Calculations (PBEsol, VASP) are used to find at which biaxial strain in the (0001) plane the band gap of NaLiS2 (P6_3/mmc) equals 1.06 eV, to within 0.02 eV. Calculations can be carried out at -3, -1.5, 0, +1.5 and +3 % and at no other settings.

A first run at 0 % gives 0.87 eV.
This is too low. The direction is not known from one run, so a second run is made at -3 %. It gives 0.61 eV.
By a straight line through the two latest results, the target lies at about +2.2 %. The run at +1.5 %, nearest to it, gives 0.98 eV.
The last two runs, joined by a straight line, put the target near +2.5 %. At +3 %, the nearest available setting, 1.07 eV is obtained.
This is within the tolerance, and the search ends.